The question was at which pressure the lattice parameter c of AlBAsN (P-6m2) reached 6.141 Å, within 0.040 Å. It was answered with PBE+D3 calculations in CP2K. Runs were available for 0, 1.5, 3 and 4.5 GPa, and only for these.

The first run, at 0 GPa, gave 6.880 Å.

The value so far was too high. Because pressure usually shortens the lattice parameters, the next run used 3 GPa, which gave 6.314 Å.

From the last two runs, a linear estimate placed the target near 3.9 GPa. Since 4.5 GPa was the closest available setting, it was used, giving 6.136 Å.

With this the target of 6.141 Å was met within the tolerance, and the search stopped.